### Finding the strain along [100] under uniaxial stress that gives HfO2 (Pca2_1) the wanted density

At which strain along [100] under uniaxial stress does the density of HfO2 (Pca2_1) reach 10.571 g/cm³, within 0.010 g/cm³? To answer this, we ran PET-MAD-S 1.6 calculations in UPET. Runs exist for -2, -1, 0, +1 and +2 % and for no other settings.

The first run, at +1 %, gives 10.397 g/cm³.

The value so far is too low. Since stretching a crystal usually lowers its density, the next setting to try is -1 %, which gives 10.512 g/cm³.

Drawing a straight line through the last two results puts the target near -2.0 %. The nearest setting we can use is -2 %, with a result of 10.567 g/cm³.

It is within the tolerance, so the search is done after three runs.

For reference, this is the full set of runs, in the order in which we made them.

\begin{tabular}{lr}
\hline
strain (\%) & density (g/cm³) \\
\hline
1 & 10.397 \\
-1 & 10.512 \\
-2 & 10.567 \\
\hline
\end{tabular}